### Searching crystals that contain sulfur for a target band gap

Among 8 crystals that contain sulfur, one with a band gap of 2.141 eV, within 0.100 eV, is sought. Candidates are calculated one at a time with TASK in GPAW. Geometries come from a prior relaxation with PBEsol.

Each candidate comes with a known mean atomic mass:

```
candidate   structure  mean atomic mass (u)
Pd2TeSeS2        P2_1                  80.6
Cd6SeS5          P3m1                  76.1
PdSeS          Pca2_1                  72.5
ZnBeGaCuS4        I-4                  42.0
CuBS2           I-42d                  34.6
AgHS           Pmc2_1                  47.0
MnS            Cmc2_1                  43.5
CdS         rock salt                  72.2
```

Among crystals that contain sulfur, a higher mean atomic mass mostly goes with a smaller band gap, according to earlier results. The choice of candidate follows this.

The first calculation, for CdS, gives 1.276 eV.

Too low, so the search moves to a lower mean atomic mass. MnS, at 43.5 u, gives 3.033 eV.

That lies above the target. Choosing a higher mean atomic mass leads to AgHS, at 47.0 u, which gives 2.203 eV.

It is therefore the crystal that was sought, and no further candidates need checking.